# Protocol: selecting one of the crystals that contain nitrogen by its Young's modulus

Aim: a crystal among 11 crystals that contain nitrogen with a Young's modulus of 185.4 GPa, within 20.0 GPa. Method: PBEsol in the unnamed plane-wave code, one candidate at a time.

Before starting, I collect the known formation energy of each candidate from earlier calculations in a table.

\begin{tabular}{lrr}
\hline
candidate & structure & formation energy (eV/atom) \\
\hline
Ta3WN4 & P-6m2 & -1.079 \\
Ti3MoN4 & Pmmm & -1.533 \\
Sc4Ga3InN8 & P2/m & -0.990 \\
ZrGeN2 & P4/mmm & -0.643 \\
Ti3GeN4O2 & P1 & -1.529 \\
ZrAlCN & R3m & -0.840 \\
ZrHf2TiN4 & I-4m2 & -1.873 \\
Al2Ga2Sb2PN & P2 & -0.137 \\
AlN & rock salt & -1.370 \\
Hf2TiC2N & P3m1 & -1.287 \\
ZrTi4N5 & I4/m & -1.881 \\
\hline
\end{tabular}

For crystals that contain nitrogen, earlier results show the formation energy and the Young's modulus mostly moving in opposite directions: a higher formation energy, a lower Young's modulus. I choose the candidates with this in mind.

My first calculation is for AlN. It gives 530.9 GPa. Too high. The next candidate has a higher formation energy: ZrGeN2 (-0.643 eV/atom). The result is 213.8 GPa. With the result above the target, I go to a higher formation energy and calculate Al2Ga2Sb2PN (-0.137 eV/atom). It gives 61.4 GPa. Search closed without a match. From the results so far and the rule that guided the search, the wanted crystal should have a formation energy between -0.643 eV/atom and -0.137 eV/atom, but none of the untried candidates falls in that range. The closest result was that of ZrGeN2, at 213.8 GPa.